### Which of the crystals of space group Pmm2 has the wanted formation energy

Goal: a formation energy of −0.684 eV/atom, within 0.060 eV/atom, among 11 crystals of space group Pmm2. The formation energy comes from PBE calculations in VASP, one candidate at a time. Below, the candidates are listed with their mean nearest-neighbour distance, taken from earlier calculations.

```
candidate,mean nearest-neighbour distance (Å)
Mn2Ni6Pd3Pt,2.58
TiNi3Ru3W,2.62
TiTaCu2,2.73
MnFe2Pt,2.56
YSc6AlN8,2.22
AlIn5N6,2.09
ZnCdSeS,2.46
FeNi6Pt,2.51
CoAg3,2.78
KTiTeO,2.35
Ag6SnSb,2.98
```

Earlier results for crystals of space group Pmm2 show that those with a larger mean nearest-neighbour distance mostly have a higher formation energy. This guides the choice of the next candidate.

Starting with TiNi3Ru3W, the formation energy is −0.192 eV/atom. That is too high, so the next candidate should have a smaller mean nearest-neighbour distance: ZnCdSeS, with 2.46 Å. It gives −0.669 eV/atom. So this is the crystal that fits the target of −0.684 eV/atom. The search ends after two runs.